Screening crystals of space group P2_13 by elastic constant C12

Of 12 crystals of space group P2_13, I want the one whose elastic constant C12 is 192.15 GPa, within 3.00 GPa. Calculations with PBE in the unnamed code are done for one candidate at a time. The mean nearest-neighbour distance of each candidate is known from earlier calculations and is listed below.

```
candidate  mean nearest-neighbour distance (Å)
ZrTeO                                    2.404
HfSO                                     2.252
IrSi                                     2.481
RuGe                                     2.468
RuSi                                     2.392
CoSi                                     2.316
MnSi                                     2.279
NiSi                                     2.366
AlRu                                     2.468
SnSO                                     2.313
FeSi                                     2.275
ZrSO                                     2.260
```

Earlier results for crystals of space group P2_13 show that those with a larger mean nearest-neighbour distance mostly have a higher elastic constant C12. This guides the choice of the next candidate.

NiSi is calculated first and gives 163.30 GPa.

That is too low, so the next candidate should have a larger mean nearest-neighbour distance: AlRu, with 2.468 Å. It gives 146.80 GPa.

The result for AlRu moved away from the target, against the rule of thumb, so mean nearest-neighbour distance is not all that matters. The search continues. Since the value is too low, a larger mean nearest-neighbour distance is needed. IrSi has 2.481 Å and gives 193.66 GPa.

The search is complete after three runs, since this crystal is the one that was looked for.